At which biaxial strain in the (0001) plane does the density of MgZnSn2O6 (R3) reach 6.277 g/cm³, within 0.010 g/cm³? Runs with PBEsol in the unnamed code answer this. Runs are restricted to -1.5, -0.75, 0, +0.75 and +1.5 %, and the search is confined to these settings.

At 0 %, the first calculation gives 6.172 g/cm³. It is known that stretching a crystal usually lowers its density. Because the current value is too low, the next run used −0.75 % and obtained 6.227 g/cm³. Drawing a straight line through the last two results puts the target near −1.43 %. The run at −1.5 %, the nearest setting, gives 6.282 g/cm³. That result is within the tolerance, and the search stops after three runs.